The aim of this part of the work was to locate the biaxial strain in the (001) plane for which the mean nearest-neighbour distance of Ti2Ni2Si3Ge (Pm) equals 2.4322 Å within a tolerance of 0.0010 Å. The calculations were carried out with PBE in VASP. Since runs are possible only at 0, +1, +2 and +3 %, the answer is restricted to these values.

The first calculation, at 0 %, gives 2.4170 Å. It is known that stretching a crystal usually moves its atoms apart. As the current result was too low, this pointed to +1 % as the next setting, and the run there gave 2.4248 Å. The straight line defined by the last two results crosses the target at approximately +1.9 %, so the next run was made at +2 %, the nearest available setting. It yields 2.4327 Å. This value lies within the tolerance, so the search was complete after three runs.